**Electron affinity of Sr3SiO (Pnma) as a function of thickness of a film with (001) faces**

Calculations with HSE12s in VASP are used to find the thickness of a film with (001) faces that gives Sr3SiO (Pnma) an electron affinity of 1.549 eV, with a tolerance of 0.020 eV. Structural relaxation had been carried out beforehand with HSE06. Runs are available at 3.5, 7, 10.6 and 14.1 Å and at no intermediate or further settings.

Starting at 10.6 Å, the calculated value is 1.609 eV. The value is above the target, and the direction of change is not yet known, so a second run is done at 7 Å, giving 1.615 eV. The last step went in the wrong direction, so the next run is at 14.1 Å, on the other side. It gives 1.556 eV. This is sufficiently close to the target of 1.549 eV, so the search ends after three runs.

All runs described above are summarised in the following table in chronological order.

| thickness (Å) | electron affinity (eV) |
|---|---|
| 10.6 | 1.609 |
| 7 | 1.615 |
| 14.1 | 1.556 |